The question is at which share of Sr replaced by Ca the lattice parameter c of BaSr3Sb2O (I4mm) comes to 17.2068 Å to within 0.0300 Å. It is answered by calculations with MACE-MPA-0 in MACE 0.3.16. The available settings are limited to 0, 33.3, 66.7 and 100 %, and each run uses one of these.

First setting: 66.7 %. Result: 17.3876 Å. Above target, direction unknown. Second run at 0 %: 17.7227 Å. Since the last step increased the distance to the target, the search turns to the other side, at 100 %, where the result is 17.1973 Å. With this result inside the tolerance, the search is concluded.

The runs described above are listed below in the order in which they were carried out.

```json
[
  {"share replaced (%)": 66.7, "c (Å)": 17.3876},
  {"share replaced (%)": 0, "c (Å)": 17.7227},
  {"share replaced (%)": 100, "c (Å)": 17.1973}
]
```